### A wanted effective hole mass for Ga3TeSeS (single layer) by adjusting the biaxial strain in its plane

Sought: the biaxial strain in its plane that brings the effective hole mass of Ga3TeSeS (single layer) to 2.59 mₑ, within 0.10 mₑ. Each run uses r2SCAN in GPAW. The choice is limited to 0, +0.75, +1.5 and +3 %, since calculations are possible at these settings and at no others.

First, 0 %: the run gives 3.81 mₑ. The first run used the setting at one end of the range, and its result was too high. Only settings on one side remain, so the next run used +1.5 %, which gave 2.34 mₑ. With the target between the results at 0 % and +1.5 %, the run at +0.75 % follows and gives 2.82 mₑ. No setting reaches the target. The neighbouring settings +0.75 % and +1.5 % bracket 2.59 mₑ, but neither result is within the tolerance. The closer one is +0.75 %, at 2.82 mₑ, and a straight line between the two results would reach the target at about +1.11 %.